### Tuning the maximum zone-centre phonon frequency without LO shift of SiC (wurtzite) by strain along [0001] under uniaxial stress

Calculations with r2SCAN in GPAW 26.7.0 are used to find a suitable strain along [0001] under uniaxial stress for SiC (wurtzite). The target is a maximum zone-centre phonon frequency without LO shift of 861.2 cm⁻¹. The tolerance is 1.0 cm⁻¹. Calculations are restricted to the settings -1.5, -1, -0.5 and 0 %.

Run one uses 0 %. It yields 845.8 cm⁻¹.

With -1 %, the second run gives 861.3 cm⁻¹. It is chosen because the first run, made at the end of the range, gave a value that is too low. Only one side of the range was left to search.

The result matches the target of 861.2 cm⁻¹ within the tolerance. No further runs are needed.

From the runs, the setting for exactly 861.2 cm⁻¹ is estimated at about -0.994 % by interpolation.